Calculations with LDA in CP2K 2026.2 were used to find the strain along [010] under uniaxial stress at which SnPb4TeS4 (R3m) has a volume per atom of 25.90 Å³, within 0.02 Å³. The answer has to be looked for among 0, +1.5, +3 and +4.5 %, since runs are possible at these settings only.

First, a run at 0 % was made, giving 25.58 Å³.

It is known that stretching a crystal usually gives it more volume. With the current value too low, the search was therefore moved to +3 %, where 25.83 Å³ was found.

From a straight line through the last two runs, the target is expected at about +3.8 %. The closest available setting is +4.5 %, and it gave 25.95 Å³.

The search ended without a suitable setting. The results for +3 % and +4.5 %, which are neighbours among the available settings, enclose the target of 25.90 Å³, yet both lie outside the tolerance. +4.5 % comes closest, at 25.95 Å³, and linear interpolation between the two gives about +3.9 % for the target.